### Finding the biaxial strain in the (001) plane that gives InBN2 (P-4m2) a target density

We want the biaxial strain in the (001) plane at which InBN2 (P-4m2) has a density of 6.471 g/cm³, give or take 0.008 g/cm³. The runs below use PET-OMAD-S in UPET 0.3.1. The settings available are -1, -0.5, 0, +0.5 and +1 %. No other values can be run.

The first run, at 0 %, gives 6.426 g/cm³.

At this point the result is too low. The physics helps here: stretching a crystal usually lowers its density. So -0.5 % is the sensible next step, and it returns 6.468 g/cm³.

-0.5 % is the answer, with 6.468 g/cm³, reached in two runs.